This record addresses the following question: at which biaxial strain in the (001) plane does the density of AlNiCu2 (P2/m) reach 7.318 g/cm³, within 0.009 g/cm³? The answer is determined by calculations with PBE in Quantum ESPRESSO. Calculations are available only at the following settings: -1, -0.5, 0, +0.5 and +1 %.

The run at 0 %, the first of the series, gives 7.283 g/cm³. As stretching a crystal usually lowers its density, and the value obtained so far was too low, the search continued with −1 %. The result was 7.363 g/cm³.

From the last two points, a linear estimate puts the target at roughly −0.44 %. The nearest setting is −0.5 %, where the result is 7.317 g/cm³. The search is complete. The setting −0.5 % gives 7.317 g/cm³, within the tolerance.